Finding the strain along [110] under uniaxial stress that gives RuSi (P2_13) a chosen density

Which strain along [110] under uniaxial stress gives RuSi (P2_13) a density of 8.255 g/cm³, within 0.005 g/cm³? To find out, we calculate the density with PBEsol in the unnamed code at several settings. Only the settings 0, +0.8, +1.6 and +2.4 % are open to calculation, and no values in between can be tried.

At 0 %, the starting point, the result is 8.318 g/cm³.

So far the value is too high. Physics gives a clear hint here: stretching a crystal usually lowers its density. Following that hint, we move to +0.8 % and obtain 8.288 g/cm³.

By a straight-line estimate from the two latest runs, we need about +1.68 %. The closest setting is +1.6 %, which gives 8.257 g/cm³.

That is close enough to the target of 8.255 g/cm³, so we stop.